The runs below seek the thickness of a film with (010) faces at which Cd3TeSeS (Imm2) has a minimum direct gap of 2.3 eV, within 0.1 eV. All of them were carried out with HSE06@PBE in GPAW. The geometries come from an earlier relaxation with PBE and were kept as they were for the present calculations. Because runs are possible only at 4.4, 6.6, 8.9 and 11.1 Å, any setting outside this list lies beyond what the data set can address.

Starting at 6.6 Å, the value obtained is 1.9 eV.

The result is too low, but one run cannot show which way the setting should change, so the next calculation is done at 4.4 Å. It gives 2.3 eV. That result lies close enough to the target of 2.3 eV, and no further runs were needed.